The target is a band gap of 1.08 eV for Si (diamond), to within 0.03 eV. Runs with PBE in CP2K 2026.2 at different values of the thickness of a hydrogen-capped film with (111) faces are used to locate it. The crystal structures used here had been relaxed beforehand with PBEsol. The calculations are restricted to the following settings: 6.3, 9.4, 12.5 and 15.7 Å.

The first run, at 15.7 Å, gives 0.99 eV. Since the value from the first run is too low and that run already used the end of the range, every remaining candidate lies on one side. The next candidate, 9.4 Å, gives 1.23 eV. The values at 9.4 Å and 15.7 Å lie on opposite sides of the target, so 12.5 Å is chosen next. The result is 1.08 eV. This is within the tolerance of the target, so the search ends here.